**Reaching a wanted density in Nb2W2As3P5 (Cm) by adjusting the strain along [010] under uniaxial stress**

Using PET-OMat-S in UPET 0.3.1, we search for the strain along [010] under uniaxial stress at which the density of Nb2W2As3P5 (Cm) equals 7.904 g/cm³ to within 0.009 g/cm³. The calculations, however, can be carried out only at -2, -1, 0, +1 and +2 %, so any answer has to come from among these settings.

At 0 %, the first calculation gives a value of 7.819 g/cm³. So far the result is too low. Physics tells us that stretching a crystal usually lowers its density, and following that hint we move to -2 %, where the value comes out at 7.905 g/cm³. This meets the target of 7.904 g/cm³ within the tolerance, which brings the search to an end.